The question is which of 15 crystals of space group P-4m2 has a maximum zone-centre phonon frequency without LO shift of 382 cm⁻¹ within 20 cm⁻¹. To answer it, we calculate the maximum zone-centre phonon frequency without LO shift with MACE-MPA-0 in MACE, taking the candidates one by one. We already know the mean atomic mass of all the candidates, and it is given in the following table.

| candidate | mean atomic mass (u) |
|---|---|
| NbFeCo3Cu3 | 65 |
| Al2CuPtRu2 | 86 |
| Al3CuP2Se2 | 46 |
| NbBiO4 | 61 |
| HfTiS4 | 59 |
| GaInP2 | 62 |
| Na3Ag3I2O2 | 68 |
| Zr3HfO8 | 48 |
| GaAlSb2 | 85 |
| MnCo4Ni3 | 58 |
| Zr2HfNbO8 | 48 |
| YTaO4 | 56 |
| La2CuAgSb4 | 117 |
| Zr2Mn3Fe3N2 | 54 |
| TiCo3Ru3Mo | 78 |

For crystals of space group P-4m2, earlier results suggest that the mean atomic mass and the maximum zone-centre phonon frequency without LO shift tend to move in opposite directions: a higher mean atomic mass mostly comes with a lower maximum zone-centre phonon frequency without LO shift. This helps us choose among the candidates. The search opens with Zr2HfNbO8, whose calculated maximum zone-centre phonon frequency without LO shift is 646 cm⁻¹. Since the result is too high, TiCo3Ru3Mo comes next. Its mean atomic mass of 78 u is higher. The calculation gives 229 cm⁻¹. By a linear estimate from the last two results, the target should lie at a mean atomic mass of about 67 u. The candidate left that comes nearest is Na3Ag3I2O2, with 68 u, and its result is 369 cm⁻¹. That falls within the tolerance, so the search ends here with this crystal after three runs.